Searching crystals that contain indium for a given maximum zone-centre phonon frequency without LO shift

Which of 10 crystals that contain indium has a maximum zone-centre phonon frequency without LO shift of 585.4 cm⁻¹, to within 10.0 cm⁻¹? The maximum zone-centre phonon frequency without LO shift is calculated with PBEsol in Quantum ESPRESSO, one candidate at a time.

Earlier calculations give the bulk modulus of each candidate, as listed below.

```
candidate          bulk modulus (GPa)
MgAlInO4 (R3m)                    165
Cs2RbInF6 (Fm-3m)                  33
Al2InAsP2 (Imm2)                   75
ScInN2 (I-42d)                    142
AlIn3P4 (P-43m)                    72
CuInS2 (R-3m)                      66
YAl2InO6 (P-3m1)                  190
ScInO3 (P6_3/mmc)                 166
ZnIn4CdO8 (F-43m)                 145
Y2ScInN4 (C2/m)                   178
```

Among crystals that contain indium, a higher bulk modulus has mostly gone with a higher maximum zone-centre phonon frequency without LO shift in earlier results. The search uses this as a guide, within crystals that contain indium.

The first candidate is ScInO3, with a maximum zone-centre phonon frequency without LO shift of 636.2 cm⁻¹. Too high. The next candidate should have a lower bulk modulus, so ScInN2 (I-42d) (142 GPa) is tried. It gives 609.0 cm⁻¹. Since the value is too high, Al2InAsP2 is chosen for its lower bulk modulus of 75 GPa. Its result is 430.2 cm⁻¹. The search has come to an end with no match for 585.4 cm⁻¹. Judging by the results and the rule behind the search, the bulk modulus ought to be between 75 GPa and 142 GPa. None of the untried candidates sits in that band. Of those tried, ScInN2 (I-42d) was nearest, with 609.0 cm⁻¹.